Calculations with PBEsol in GPAW were performed for one candidate at a time, to identify which of 14 films that contain niobium has a density of states near the Fermi level of 0.16 states/eV per atom within 0.02 states/eV per atom.

The candidates and their mean nearest-neighbour distances, as obtained in earlier calculations, are as follows.

| candidate | crystal structure | film | mean nearest-neighbour distance (Å) |
|---|---|---|---|
| HfNb2MoC4(010) | C2/m | 7.9 Å | 2.11 |
| Nb2WMo2(100) | C2/m | 13.0 Å | 2.66 |
| NbSi2B(11-20) | R3m | 6.2 Å | 2.11 |
| NbWSi2Ge2(010) | Cm | 9.8 Å | 2.60 |
| Ta2NbC3(001) | Immm | 14.2 Å | 2.17 |
| NbWO4(100) | P-42_1m | 7.4 Å | 1.93 |
| TiNbSi2Ge2(100) | C2 | 4.3 Å | 2.54 |
| TaNbAsP(100) | Imm2 | 10.1 Å | 2.49 |
| NbMnP(010) | Pnma | 3.6 Å | 2.38 |
| TaNb3AsP3(010) | Cm | 6.7 Å | 2.46 |
| NbPSe(100) | Immm | 6.9 Å | 2.44 |
| TaNbN2(100) | Imm2 | 7.3 Å | 2.13 |
| Ta2NbSi3Ge3(001) | C2 | 6.7 Å | 2.61 |
| HfTi2Nb3C6(100) | C2/m | 13.3 Å | 2.15 |

Earlier results for films that contain niobium show that those with a larger mean nearest-neighbour distance mostly have a higher density of states near the Fermi level. This trend guided the choice of candidates. The calculation for HfTi2Nb3C6(100), taken first, yields 0.36 states/eV per atom. The value lies above the target. NbWO4(100), whose mean nearest-neighbour distance is smaller at 1.93 Å, was calculated next and gives 0.16 states/eV per atom. With this result within the tolerance, the search is complete. It required two runs.